Runs with LDA in GPAW 26.7.0 determine at which strain along [1-100] under uniaxial stress the volume per atom of SnSe2 (CdI2 type) equals 24.413 Å³, within 0.008 Å³. We can run calculations only at -2.25, -1.5, -0.75 and 0 %.

Starting at 0 %, the calculation gives 24.465 Å³.
The current result is too high, and stretching a crystal usually gives it more volume. The next run therefore uses -1.5 % and yields 24.363 Å³.
The last two runs, joined by a straight line, point to roughly -0.76 %. At -0.75 %, the nearest available setting, the result is 24.415 Å³.
The result matches the target of 24.413 Å³ within the tolerance, and the search stops after three runs.